Calculations with PBE in Quantum ESPRESSO were used to find the biaxial strain in the (001) plane at which the band gap of VCoSi (half-Heusler) is 0.52 eV, within 0.01 eV. The setting can only take the values -3, -2, -1 and 0 %.

At 0 % the result is 0.57 eV. Too high at the extreme setting means the remaining settings are all on one side. The next run uses −2 % and returns 0.46 eV. A straight-line estimate through the last two runs gives about −0.9 %. Running the nearest setting, −1 %, yields 0.52 eV. This meets the target within the tolerance. Total: three runs.